I had 13 crystals that contain vanadium and wanted one with a formation energy of -0.80 eV/atom, give or take 0.04 eV/atom. Using PBE+D3(BJ) in GPAW, I calculated the formation energy for one candidate after another.

Here is the mean atomic mass of each candidate, known in advance:

```
candidate         mean atomic mass (u)
VAsSe4 (P-6m2)                    73.6
VOF3 (P-42_1m)                    24.8
VInP2Br2 (P-6m2)                  64.6
TaVSnS6 (P312)                    60.3
HfVW2S8 (Pmm2)                    71.1
VWTeS3 (Pmn2_1)                   76.4
VSn4S10 (C2/m)                    56.4
HfNbVS6 (P3m1)                    57.2
VSnS4 (C2/m)                      49.6
VBiTe4 (P-6m2)                   128.4
TiVMo2S8 (P-6m2)                  45.6
V2Pt2Se7S (P3m1)                  89.7
HfVS4 (P-3m1)                     59.6
```

Earlier results for crystals that contain vanadium show that those with a higher mean atomic mass mostly have a higher formation energy, and I used this to guide my choice.

The search opens with HfVS4, whose formation energy turns out to be -1.26 eV/atom. That is too low, so next comes a crystal with a higher mean atomic mass: VWTeS3, with 76.4 u. It gives -0.75 eV/atom. Fitting a straight line to the last two results suggests a mean atomic mass of about 74.8 u. The nearest remaining candidate, VAsSe4 with 73.6 u, gives -0.25 eV/atom. The rule of thumb failed for VAsSe4, whose result moved away from the target. So the mean atomic mass is only part of the picture, and I continued. Since the value is too high, I chose TaVSnS6, with a mean atomic mass of 60.3 u, which is lower. The result is -0.81 eV/atom. This crystal fits the target of -0.80 eV/atom, and I stopped there after four runs.